Here, 11 crystals that contain hafnium are candidates. One of them should have a band gap of 3.95 eV, within 0.20 eV. The candidates are calculated one by one with r2SCAN+rVV10, using the unnamed plane-wave code. Values of mean nearest-neighbour distance from earlier calculations are available for all candidates. They are shown here.

| candidate | structure | mean nearest-neighbour distance (Å) |
|---|---|---|
| HfCuN2 | P3m1 | 2.005 |
| Hf2TeSe2S | P3m1 | 2.662 |
| HfZnN2 | P3m1 | 2.022 |
| Hf3Ni2Si3 | Cmcm | 2.437 |
| ZrHfSi2Se2 | P4mm | 2.667 |
| HfSnSeS3 | C2/m | 2.565 |
| HfO2 | P2_1/c | 2.072 |
| Sr2HfTiO6 | P4/mmm | 2.139 |
| HfWSe4 | P3m1 | 2.603 |
| Mg4HfSnO8 | C2/m | 2.015 |
| HfSiO4 | I4_1md | 1.801 |

For crystals that contain hafnium, earlier results indicate that a larger mean nearest-neighbour distance mostly goes with a smaller band gap. The candidates are chosen with this in mind.

For ZrHfSi2Se2, taken first, a band gap of 0.00 eV is found. The result is too low. A smaller mean nearest-neighbour distance is therefore sought. HfCuN2 is chosen (2.005 Å), and it gives 0.00 eV. This is too low. So a crystal with a smaller mean nearest-neighbour distance is taken next: HfSiO4, with 1.801 Å. It gives 3.94 eV. With this crystal, the search is complete after three runs.